Target: transverse strain of ZrRuP (Pnma) equal to 0.301 % within 0.030 %, varying strain along [001] under uniaxial stress. Method r2SCAN, code unnamed. The setting can only take the values -1, -0.5, +0.5 and +1 %.

At +1 % the result is -0.291 %. The last value is too low, and a crystal that is stretched in one direction usually shrinks across it. The next setting is therefore +0.5 %, with a result of -0.141 %. From a linear estimate the target lies at about -0.97 %, so next is -1 %, the closest available. It gives 0.316 %. That is close enough to 0.301 % to be within the tolerance, so no further runs are needed.